# Finding the right strain along [001] under uniaxial stress for a target transverse strain of BiClO (P4/nmm)

At what strain along [001] under uniaxial stress is the transverse strain of BiClO (P4/nmm) equal to −0.309 %, within 0.040 %? We settle this with PBE+D3(BJ) calculations in VASP. Only the settings -2, -1, +1 and +2 % can actually be computed here.

We start at −1 % and get 0.194 %.
We are too high at the moment. Recall that a crystal that is stretched in one direction usually shrinks across it. Following that, we try +1 % next, which gives −0.173 %.
The last two runs, joined by a straight line, point to roughly +1.7 %. We take +2 %, the nearest option, which gives −0.329 %.
That is within the tolerance, so the search ends here after three runs.